## Elastic constant C12 across crystals of space group P-43m that contain phosphorus: finding a crystal with a set value

Suppose an elastic constant C12 of 57.33 GPa is required, within 4.00 GPa. Which of 14 crystals of space group P-43m that contain phosphorus provides it? We calculate candidates one at a time, using MACE with MACE-MPA-0.

For each candidate, the formation energy from earlier calculations is listed here.

| candidate | formation energy (eV/atom) |
|---|---|
| Al4PN3 | -0.981 |
| Cu3Sb2P4 | 0.292 |
| In4Sb3P | -0.128 |
| Sn3P4 | 0.056 |
| Hg3Sb2P4 | 0.341 |
| Y4MgP4O | -1.431 |
| KSrIn3P4 | -0.108 |
| Mg4Cu4AsP3 | -0.335 |
| InB3P4 | 0.051 |
| In4As3P | -0.243 |
| GaB3P4 | -0.200 |
| Si3P4 | -0.119 |
| Mg3Sb2P4 | -0.151 |
| B4PN3 | -0.522 |

To guide the choice, we use a trend from earlier results for crystals of space group P-43m that contain phosphorus: those with a higher formation energy mostly have a lower elastic constant C12.

To start, we take B4PN3, which gives 178.51 GPa.

To bring the result down, the search picks a crystal with a higher formation energy: Hg3Sb2P4 (0.341 eV/atom). It gives 39.08 GPa.

By a straight line through the two latest results, the target lies near a formation energy of 0.228 eV/atom. Trying Cu3Sb2P4 (0.292 eV/atom) gives 54.95 GPa.

With this crystal the search ends after three runs.